Here the question is which of 11 crystals of space group Cm reaches a shear modulus of 90 GPa, within 1 GPa. We answer it by calculating one candidate after another with PET-OMat-S+D3(BJ) in UPET 0.3.1.

The following table reports the volume per atom of each candidate as known from earlier calculations.

```
candidate      volume per atom (Å³)
Ga3In5S8                      24.24
Al7InSb4As2P2                 25.67
W2Mo2SeS7                     17.84
MgZn2Si3N6                    10.57
GaIn2SbAs2                    28.56
MnCdTe2                       32.49
Ga5InSe6                      25.30
ZnInCuSe3                     23.77
Be2IBr3                       28.50
MgMnSe2                       25.22
Sb6Te4Se3S2                   28.19
```

The choice follows a trend from earlier results for crystals of space group Cm: those with a larger volume per atom mostly have a lower shear modulus.

We begin with Be2IBr3 and obtain 6 GPa. Since the value is too low, the search moves to MgZn2Si3N6, whose volume per atom is smaller at 10.57 Å³. Its result is 90 GPa. This crystal is the one the search looks for, so the search ends.